We search 14 crystals of space group P6_3/mmc for a volume per atom of 16.90 Å³ within 0.20 Å³, running PBE+U in VASP on one candidate after another.

The table below lists the known mean atomic mass of each candidate.

<table>
<tr><th>candidate</th><th>mean atomic mass (u)</th></tr>
<tr><td>Cs3Zn2CoF9</td><td>50.6</td></tr>
<tr><td>Mn4GaFeO7</td><td>35.2</td></tr>
<tr><td>K3FeNi2F9</td><td>30.8</td></tr>
<tr><td>Ba3VRh2O9</td><td>54.2</td></tr>
<tr><td>EuCd4Ni4</td><td>92.9</td></tr>
<tr><td>GdPd9P5</td><td>84.7</td></tr>
<tr><td>Ba3Cr2MoO9</td><td>50.4</td></tr>
<tr><td>Ba2EuAl3Ga2</td><td>80.9</td></tr>
<tr><td>Gd3Ni7BC</td><td>75.5</td></tr>
<tr><td>Mn4GaInO7</td><td>39.7</td></tr>
<tr><td>CsK2Co2F9</td><td>35.7</td></tr>
<tr><td>Sr3Ni2MoO9</td><td>41.3</td></tr>
<tr><td>TlNiO2</td><td>73.8</td></tr>
<tr><td>Sr3Mn2MoO9</td><td>40.8</td></tr>
</table>

The choice draws on earlier results for crystals of space group P6_3/mmc: where the mean atomic mass is higher, the volume per atom is mostly larger as well.

The first candidate is Sr3Mn2MoO9, with a volume per atom of 12.98 Å³. The result falls short of the target. We move to a higher mean atomic mass and take Ba3VRh2O9 (54.2 u), which yields 13.43 Å³. Too low. The next choice is TlNiO2, with a higher mean atomic mass of 73.8 u, and it returns 13.97 Å³. The value undershoots, so we select EuCd4Ni4, whose mean atomic mass of 92.9 u is higher. This gives 19.05 Å³. A straight line through the last two results puts the target at a mean atomic mass of about 84.8 u. The closest remaining candidate is GdPd9P5, at 84.7 u, and it gives 16.98 Å³. GdPd9P5 lands at 16.98 Å³, within tolerance, and ends the search after five runs.